For BaBiClO2 (Cmcm), the question is which biaxial strain in the (001) plane yields an in-plane stress of 0.9 GPa within 0.2 GPa. Calculations with LDA, carried out in the unnamed plane-wave code, provide the answer. No settings other than -2, -1, +1 and +2 % were considered in the runs.

The first run, at +2 %, gives 1.7 GPa.

The current value is too high, and the physics offers a clear guide here: more stretching needs more tensile stress. Following this, the search turns to +1 %, where the value is 0.9 GPa.

With the result now inside the tolerance, the search ends. It required two runs in all.